### A crystal with a chosen onset of strong absorption among crystals that contain oxygen

Target: an onset of strong absorption of 5.203 eV, within 0.100 eV. The candidates are 10 crystals that contain oxygen. Their onset of strong absorption is calculated one by one with HSE06 in VASP 6.6.1. The table below shows the band gap for each candidate. These values come from earlier calculations.

```
candidate         structure  band gap (eV)
Mg4ZnHgO6             P-3m1            2.6
BaO               NiAs type            3.8
Sc2Ge2O7               C2/m            6.4
SiPb6O8               F-43m            3.2
LaYO3      cubic perovskite            3.5
KO                 P4_2/mnm            3.2
ZrGe2SnO6            P4/mmm            2.5
Li3BiO4               I-43m            2.9
Zn4SiGeO8               I-4            4.3
TiGeO3     cubic perovskite            3.2
```

Among crystals that contain oxygen, a larger band gap mostly goes with a higher onset of strong absorption. Earlier results show this. The choice of candidate follows from it.

The search starts with ZrGe2SnO6. The result is 3.846 eV. Too low. The next pick is BaO, whose band gap is larger, at 3.8 eV. The result is 5.133 eV. This is the crystal sought. The search is complete.